At which biaxial strain in the (001) plane does the maximum zone-centre phonon frequency without LO shift of MgZn2O3 (I-4m2) reach 601.9 cm⁻¹, within 3.0 cm⁻¹? Calculations with PBEsol in the unnamed plane-wave code answer the question. Calculations are available only at -2.4, -1.2, 0, +1.2 and +2.4 %.

At 0 %, the first calculation gives 576.2 cm⁻¹. This is below the target. One run does not show which way to go, so a second run is made at +2.4 %. It gives 550.7 cm⁻¹. On a straight line through the last two runs, the target falls at roughly -2.4 %. The next run is therefore at -2.4 %, which gives 601.8 cm⁻¹. Since the value is now within the tolerance, no further runs are needed. The search took three runs in all.